Which of 8 crystals that contain chlorine has a band gap of 5.72 eV, within 0.10 eV? We calculate the band gap with r2SCAN0 in VASP, one candidate at a time. We take the crystal structures from relaxations carried out beforehand with r2SCAN.

The table below gives the known mean atomic mass of each candidate.

| candidate | structure | mean atomic mass (u) |
|---|---|---|
| Rb2TeCl6 | Fm-3m | 56.8 |
| TlPbCl3 | Pnma | 103.6 |
| Rb2PbCl6 | Fm-3m | 65.6 |
| KAs4ClO6 | P6/mmm | 39.2 |
| Cs2Tl2Br3Cl3 | Fmm2 | 102.1 |
| Rb2ZrCl6 | Fm-3m | 52.8 |
| Rb2TiCl6 | Fm-3m | 47.9 |
| Rb2SnCl6 | Fm-3m | 55.8 |

The choice of the next candidate follows a trend seen in earlier results for crystals that contain chlorine: a higher mean atomic mass mostly comes with a smaller band gap.

The first candidate is Rb2PbCl6, and its band gap comes out as 3.21 eV.

The value lies below the target. We therefore choose KAs4ClO6, with a lower mean atomic mass of 39.2 u, and obtain 5.71 eV.

The result meets the target of 5.72 eV, so this crystal is the one sought.